Screening crystals of the WC type for a target bulk modulus

The question is which of 8 crystals of the WC type has a bulk modulus of 129.51 GPa, within 10.00 GPa. The bulk modulus is calculated with MACE-MPA-0 in MACE, one candidate after the other.

For each candidate, the volume per atom is known from earlier calculations. The table shows these values.

| candidate | volume per atom (Å³) |
|---|---|
| MoC | 10.28 |
| TaCu | 15.23 |
| WN | 9.84 |
| CoAg | 14.73 |
| TaC | 11.60 |
| CrC | 8.18 |
| AlP | 16.41 |
| WC | 10.23 |

For crystals of the WC type, earlier results link the two properties. Those with a larger volume per atom mostly have a lower bulk modulus. The next candidate is chosen on this basis. The search begins with AlP, which gives 99.75 GPa. Below the target, so we move to a smaller volume per atom. TaCu has 15.23 Å³ and gives 135.16 GPa. This crystal meets the target of 129.51 GPa. The search ends here.